We ask what biaxial strain in the (0001) plane brings the mean nearest-neighbour distance of GePb2S3 (P-3m1) to 2.8901 Å, allowing a deviation of 0.0030 Å. The answer is sought through calculations with PBE in VASP 6.6.1. The calculations, however, can be carried out only at the settings -2.4, -1.2, 0, +1.2 and +2.4 %, and the answer must therefore be sought among these values.

The search opens with a run at 0 %, which gives 2.8774 Å. It is known that stretching a crystal usually moves its atoms apart. With the current value too low, this fixes the side on which the search must continue, and the run with +2.4 % returned 2.9059 Å.

The last two runs, joined by a straight line, suggest that the target is reached at about +1.1 %. We therefore take +1.2 %, the nearest setting, and obtain 2.8916 Å. That meets the target. The setting sought is +1.2 %, with a result of 2.8916 Å, found in three runs.